**Searching for a wanted maximum zone-centre phonon frequency without LO shift across crystals of space group P6_3/mmc**

We have 11 crystals of space group P6_3/mmc, and we want to find one with a maximum zone-centre phonon frequency without LO shift of 700 cm⁻¹, within 20 cm⁻¹. The maximum zone-centre phonon frequency without LO shift is calculated with PBEsol in the unnamed plane-wave code, one candidate at a time.

The table below lists the volume per atom of each candidate, known from earlier calculations.

```
candidate  volume per atom (Å³)
ScInO3                    12.72
TaMn2                     12.67
Hf2InN                    16.41
ThCd3                     23.94
Sc2Si                     18.44
AlAuS2                    19.06
MgAgN                     13.91
MoC                       10.23
Ga2CS                     12.96
YTaN2                     11.82
SrCuN                     14.72
```

Earlier calculations on crystals of space group P6_3/mmc show a trend that guides our choice: crystals of this kind with a larger volume per atom mostly have a lower maximum zone-centre phonon frequency without LO shift.

Our first choice is Hf2InN, and the calculation gives 542 cm⁻¹.

Since the value is too low, a crystal with a smaller volume per atom is chosen next. This is Ga2CS, with 12.96 Å³, and it gives 462 cm⁻¹.

The result for Ga2CS moved away from the target, against the rule of thumb. So the volume per atom is not all that matters here. We continue the search. Since the value is too low, a crystal with a smaller volume per atom is chosen next. This is MoC, with 10.23 Å³, and it gives 713 cm⁻¹.

We can stop here: this crystal meets the target of 700 cm⁻¹.